Task: among 12 crystals that contain selenium, find one with an elastic constant C13 of 21.9 GPa, within 2.0 GPa. The elastic constant C13 is calculated one candidate at a time with PBEsol in the unnamed code.

Known from earlier calculations, the mean nearest-neighbour distance values of the candidates are as follows.

| candidate | structure | mean nearest-neighbour distance (Å) |
|---|---|---|
| Mg2AlCuSe4 | I-42m | 2.447 |
| Cu2SeS | P-6m2 | 2.476 |
| Hg2TeSe | R3m | 2.695 |
| Mg4CdSe2S3 | R3m | 2.475 |
| LiAsSe2 | R-3m | 2.697 |
| Nb5Se4 | I4/m | 2.617 |
| Zn2BeSe2S | P3m1 | 2.296 |
| LiSbSe2 | R-3m | 2.798 |
| NaBiSe2 | R-3m | 2.957 |
| Pd3Se2 | R32 | 2.514 |
| Mg2TiGeSe6 | R3 | 2.539 |
| Sr2Cu2SeSF2 | P4mm | 2.422 |

The choice rests on earlier results for crystals that contain selenium. There, the elastic constant C13 is mostly lower where the mean nearest-neighbour distance is larger.

Zn2BeSe2S comes first, with an elastic constant C13 of 43.0 GPa.

The last result is above the target, so the search moves to a larger mean nearest-neighbour distance. Cu2SeS, with 2.476 Å, gives 95.7 GPa.

The result for Cu2SeS moved away from the target, against the rule of thumb. Mean nearest-neighbour distance is not all that counts. To bring the value down, the next candidate has a larger mean nearest-neighbour distance: LiSbSe2 (2.798 Å). It returns 25.0 GPa.

Too high. A crystal with a larger mean nearest-neighbour distance comes next: NaBiSe2, at 2.957 Å. It gives 23.2 GPa.

With this result, the crystal sought is identified.